At what biaxial strain in the (001) plane does the basal-plane phonon-limited resistivity at 300 K of V (bcc) come to 25.1 μΩ cm, within 0.1 μΩ cm? Calculations with PBEsol in the unnamed plane-wave code provide the answer. Only a fixed set of settings could be run, namely -1, -0.5, +0.5 and +1 %.

My first calculation was made at +0.5 % and gave 24.3 μΩ cm. As the result was below the target and its direction of change was not yet known, I tried -1 % next and obtained 23.1 μΩ cm. The last two runs, joined by a straight line, point to about +1.50 %. I therefore calculated at +1 % and obtained 25.1 μΩ cm. With this value inside the tolerance, I ended the search, having made three runs.